Matching a target formation energy within crystals that contain scandium

Which of 11 crystals that contain scandium reaches a formation energy of −0.6329 eV/atom within 0.0600 eV/atom? We answer this by calculating each candidate in turn with PBEsol in VASP.

We start from the mean atomic mass, which the table gives for each candidate.

| candidate | structure | mean atomic mass (u) |
|---|---|---|
| Sc2CoNiO6 | P4mm | 30.4 |
| YScSiGeO7 | P1 | 31.5 |
| Sc2CdS4 | spinel | 47.2 |
| Sc2AlN3 | Immm | 26.5 |
| ScAs | NiAs type | 59.9 |
| SrScIr4 | F-43m | 150.2 |
| Sc2AlInN4 | R-3m | 36.0 |
| Sc4SN3 | Pm-3m | 31.7 |
| ScBN2 | R-3m | 20.9 |
| ScTi6V | P-6m2 | 47.9 |
| Sc6NiTe2 | P-62m | 64.8 |

The search draws on earlier results for crystals that contain scandium, in which the formation energy is mostly higher where the mean atomic mass is higher.

We begin with Sc4SN3, which gives −1.8343 eV/atom. Since the value lies below the target, we choose a higher mean atomic mass and calculate Sc6NiTe2 (64.8 u), which gives −0.7292 eV/atom. The result falls short of the target. We therefore pick SrScIr4, whose mean atomic mass is higher at 150.2 u, and obtain −0.4168 eV/atom. The search rule, applied to the results so far, puts the mean atomic mass of the wanted crystal between 64.8 u and 150.2 u. No remaining candidate has a mean atomic mass in that window, so the screening stops here. The nearest value comes from Sc6NiTe2, with −0.7292 eV/atom.